The task: find the pressure at which the density of Ag3Sb (Cu3Au type) comes to 10.7 g/cm³, within 0.1 g/cm³. The runs use PET-OMat-S in UPET 0.3.1. Each run must use one of the listed settings. These are 0, 5, 10, 15 and 20 GPa.

Run one is at 20 GPa. It yields 11.0 g/cm³. Our value is too high. Because pressure raises the density, the search moves toward 15 GPa. That run gives 10.7 g/cm³. This is within the tolerance. The search ends.